Film height of Hf2PtSeS5 (single layer) and the strain along the line at right angles to a shortest lattice vector under uniaxial stress required for a given value

At what strain along the line at right angles to a shortest lattice vector under uniaxial stress does the film height of Hf2PtSeS5 (single layer) reach 3.18 Å, within 0.01 Å? Calculations with PBE in VASP 6.6.1 are used to answer this. Only the settings -1, 0, +1 and +2 % may be used for the runs.

A first run at 0 % gives 3.21 Å. The result lies above the target. To learn which way to go, a second calculation is made at +1 %, giving 3.17 Å. The setting +1 % gives 3.17 Å, which meets the target. In all, two runs were needed. Interpolated between the calculated points, a value of exactly 3.18 Å lies at about +0.75 %.